Calculations with AM05 in SIESTA 5.4.2 serve to establish the thickness of a film with (010) faces at which MgCd2HgSe4 (Cm) attains a band gap of 1.43 eV, within 0.04 eV. The available runs are restricted to the settings 4.3, 6.4, 8.6 and 10.7 Å.

The search starts at 8.6 Å, where the result is 1.59 eV.

As the value is too high and its dependence on the setting is not yet known, the next run is placed at 6.4 Å. It gives 1.70 eV.

Since the last step increased the distance to the target, the setting is changed to 10.7 Å, on the opposite side. The result is 1.44 eV.

This lies within the tolerance, and the search is complete after three runs.

For reference, the complete sequence of runs is tabulated below.

| thickness (Å) | band gap (eV) |
|---|---|
| 8.6 | 1.59 |
| 6.4 | 1.70 |
| 10.7 | 1.44 |